We search for the strain along [100] under uniaxial stress at which the band gap of Ga3In3Se4S2 (Cm) reaches 1.296 eV within 0.010 eV, using HSE06@PBE calculations in GPAW. The crystal structures come from a prior relaxation with r2SCAN+D3(BJ). The available settings are limited to -3, -2, -1 and 0 %.

Our starting point is -3 %, with a result of 1.212 eV.

Because the first run already sits at the end of the available range and its result is too low, the search continues on the one remaining side with -1 %, which yields 1.375 eV.

A linear estimate from the last two runs places the target near -2.0 %. We run the closest available setting, -2 %, and obtain 1.294 eV.

With 1.294 eV at -2 %, the target of 1.296 eV is met.

The following table collects every run from this section, in the order of execution.

| strain (%) | band gap (eV) |
|---|---|
| -3 | 1.212 |
| -1 | 1.375 |
| -2 | 1.294 |